We want a crystal with a longitudinal speed of sound of 7.561 km/s, within 0.200 km/s, from a list of 11 crystals of four elements. Method: r2SCAN+rVV10, program: unnamed code, one candidate per run.

Known mean atomic mass values for the candidates:

```
candidate	mean atomic mass (u)
Ba2TiPbO6 (Fm-3m)	62.57
Sr2SiN2Cl2 (C2/m)	43.18
YScAl2O6 (R3)	28.38
Ba2SiN2Cl2 (C2/m)	57.38
HfAl2PbO6 (P4/mmm)	53.56
SrCaZr2O6 (Cmmm)	40.61
Pb3BPO3 (P6_3/mmc)	88.92
ZrTiPb2O6 (P4mm)	64.95
Cs2AgAuO2 (Fmmm)	100.44
AlGaSbAs (R3m)	73.35
Pb3TeSeS (P3m1)	143.37
```

Earlier results for crystals of four elements show that those with a higher mean atomic mass mostly have a lower longitudinal speed of sound, which helps pick the next candidate.

Pb3BPO3 goes first and gives 3.345 km/s.

Below target. Next is YScAl2O6, with a lower mean atomic mass (28.38 u). Result: 8.481 km/s.

A straight line through the last two results puts the target at a mean atomic mass of about 39.22 u. Of those left, SrCaZr2O6 (40.61 u) is closest, and it gives 7.657 km/s.

So this crystal is the one the search was after. Done after three runs.